Let us ask at what biaxial strain in the (001) plane the volume per atom of In3SbAsP (Pm) equals 29.593 Å³, allowing a tolerance of 0.080 Å³. The answer comes from calculations with PET-OMAD-S, made in UPET. Calculations are available only at the following settings: -2, -1, 0, +1 and +2 %.

The first run, at 0 %, gives 29.175 Å³. It helps here to recall that stretching a crystal usually gives it more volume. The value obtained so far is too low, so the next run uses +1 %, on the side this indicates, and yields 29.576 Å³. The result meets the target of 29.593 Å³ within the tolerance, which ends the search after two runs.